Using LDA in SIESTA, candidates from 9 crystals of three elements are calculated in turn to find a density of 6.05 g/cm³, within 0.20 g/cm³.

Each candidate is listed with its mean atomic mass, which is already known.

| candidate | mean atomic mass (u) |
|---|---|
| TaNbC (P-3m1) | 95.29 |
| CdPb3S4 (R-3m) | 107.78 |
| BaSO3 (P2_1/m) | 43.48 |
| TiSi2O6 (C222) | 22.23 |
| Pt2TeSe3 (P3m1) | 125.78 |
| NaRhO2 (R-3m) | 39.47 |
| SnPbSe2 (Amm2) | 120.96 |
| Al2NiCu (P4/mmm) | 44.05 |
| GePbAs2 (I-42d) | 107.42 |

For crystals of three elements, earlier calculations found a higher density mostly where the mean atomic mass is higher. The next candidate is picked on that basis.

The search begins with TaNbC, whose density is 11.77 g/cm³. The value lies above the target. A lower mean atomic mass is called for, and TiSi2O6, at 22.23 u, gives 2.42 g/cm³. Linear estimate from the last two results: a mean atomic mass of about 50.59 u. Next is Al2NiCu (44.05 u), the closest left, with 6.15 g/cm³. This is the crystal sought, and the search ends.